This search goes through 10 crystals of two elements to find one with a density of 6.9 g/cm³, within 0.2 g/cm³. The density is calculated with LDA in CP2K 2026.2, one candidate at a time.

The following table shows the mean atomic mass of each candidate, known in advance.

| candidate | mean atomic mass (u) |
|---|---|
| LaGa2 (P6/mmm) | 92.79 |
| AlN (rock salt) | 20.49 |
| AlSe (Pnnm) | 52.98 |
| SiS2 (P3_221) | 30.74 |
| GaNi3 (Cu3Au type) | 61.45 |
| ScN (zinc blende) | 29.48 |
| Si7Pb (Amm2) | 50.47 |
| SiGe7 (C2/m) | 67.06 |
| Si13Sn (R3) | 34.56 |
| AlSb (Cm) | 74.37 |

Earlier results for crystals of two elements show that those with a higher mean atomic mass mostly have a higher density. We can use this to guide the choice.

First on the list is SiS2, which gives a density of 2.5 g/cm³. This is too low, so a crystal with a higher mean atomic mass is taken next: AlSb, with 74.37 u. It gives 5.5 g/cm³. That falls short, so the next candidate is LaGa2, with a higher mean atomic mass of 92.79 u. Its result is 6.8 g/cm³. This is the crystal we were looking for, so the search is finished.